## Candidate search for a given density among crystals of space group I-4m2 that contain sulfur

Which of 8 crystals of space group I-4m2 that contain sulfur has a density of 5.366 g/cm³, within 0.090 g/cm³? The density is calculated with PBEsol in VASP for one candidate at a time. The mean atomic mass of each candidate is already known:

```json
[
  {"candidate": "Ga2CuPS2", "mean atomic mass (u)": 49.7},
  {"candidate": "ErNbS4", "mean atomic mass (u)": 64.7},
  {"candidate": "MgZn2S3", "mean atomic mass (u)": 41.9},
  {"candidate": "MgHg2S3", "mean atomic mass (u)": 86.9},
  {"candidate": "LaNbS4", "mean atomic mass (u)": 60.0},
  {"candidate": "Cd2HgSe2S", "mean atomic mass (u)": 102.6},
  {"candidate": "MgCd2S3", "mean atomic mass (u)": 57.6},
  {"candidate": "In2CuSbS2", "mean atomic mass (u)": 79.8}
]
```

Among crystals of space group I-4m2 that contain sulfur, a higher mean atomic mass mostly goes with a higher density, according to earlier results. The search uses this. The search begins with Ga2CuPS2, which gives 4.361 g/cm³. The value is too low. ErNbS4, with a higher mean atomic mass of 64.7 u, comes next and gives 4.744 g/cm³. A straight line through the last two results puts the target at a mean atomic mass of about 89.1 u. Nearest among those left: MgHg2S3 (86.9 u), giving 5.906 g/cm³. The last two results, joined by a straight line, place the target near a mean atomic mass of 76.6 u. In2CuSbS2, with 79.8 u, is closest of those left. Result: 5.316 g/cm³. This crystal is the one sought. Search complete.